Searching crystals that contain sulfur for a given band gap

Task: among 11 crystals that contain sulfur, find one with a band gap of 0.5 eV, within 0.1 eV. The band gap is calculated one candidate at a time with PBEsol+D3 in GPAW. The crystal structures were relaxed beforehand with PBE+D3(BJ).

Known in advance, the mean atomic mass of each candidate is listed below:

```
candidate    structure  mean atomic mass (u)
Sb2SeSI2        Pmn2_1                101.39
In6Te2Se3S          Cm                101.09
Ga2SeS            P3m1                 62.62
GaS              P-6m2                 50.89
GaTlS2           P-6m2                 84.56
In4TeSe2S           Cm                 97.11
Sb4Se3S3        Pmc2_1                 82.01
Sn2Se3S             Pm                 84.40
BPS4              I222                 28.34
Bi2Sb2Se3S3        R3m                 99.46
In2SeS           P-3m1                 85.17
```

Among crystals that contain sulfur, those with a higher mean atomic mass mostly have a smaller band gap, according to earlier results. The choice follows that. In4TeSe2S comes first, with a band gap of 0.1 eV. Below target, so Sb4Se3S3 is chosen for its lower mean atomic mass of 82.01 u. It yields 0.8 eV. Joining the last two results by a straight line points to a mean atomic mass of roughly 88.48 u. In2SeS lies nearest with 85.17 u and yields 0.4 eV. With this result, the crystal sought is identified.